## The strain along [001] under uniaxial stress at which Ni3IrSi4 (Cc) reaches a target density

The aim is to find the strain along [001] under uniaxial stress that gives Ni3IrSi4 (Cc) a density of 7.873 g/cm³, to within 0.004 g/cm³. We run calculations with PBEsol in CP2K to find it. The runs are limited to -0.8, 0, +0.8 and +1.6 %.

We start at 0 %. The result is 7.934 g/cm³. The value so far is too high. We know that stretching a crystal usually lowers its density. So the next run used +0.8 %. It gave 7.905 g/cm³. The last two runs give a linear estimate of about +1.68 %. The nearest available setting is +1.6 %. It gives 7.875 g/cm³. That is close enough to the target of 7.873 g/cm³. The search stops here.